## Matching a target bulk modulus within crystals of three elements

We screened 12 crystals of three elements for a bulk modulus of 178.51 GPa, within 5.00 GPa, by calculating one candidate at a time with PBE in GPAW 26.7.0. For each candidate, the mean nearest-neighbour distance had been obtained in earlier calculations. These values are shown below.

| candidate | structure | mean nearest-neighbour distance (Å) |
|---|---|---|
| YZn2Cu | Heusler | 2.8288 |
| LiMgSb | half-Heusler | 2.7613 |
| Y2MgSe4 | spinel | 2.6907 |
| CrPbO3 | cubic perovskite | 2.1008 |
| Cd4TeSe3 | P-43m | 2.7090 |
| LiAl5S8 | F-43m | 2.3378 |
| AlGa5As6 | C222 | 2.4913 |
| Ca3SbN | Pm-3m | 2.6384 |
| NbPbO3 | cubic perovskite | 2.2068 |
| Sr2SeS | P4/mmm | 3.0930 |
| KCdF3 | cubic perovskite | 2.4112 |
| ZnHgSe2 | R3m | 2.5402 |

For crystals of three elements, earlier results indicated that the bulk modulus was mostly lower when the mean nearest-neighbour distance was larger. The choice of candidates followed this trend.

The first candidate was ZnHgSe2, with a calculated bulk modulus of 48.54 GPa.

This result was too low, so a crystal with a smaller mean nearest-neighbour distance was taken next: CrPbO3, with 2.1008 Å, gave 177.96 GPa.

This crystal was therefore identified as the one sought, and the search ended after two runs.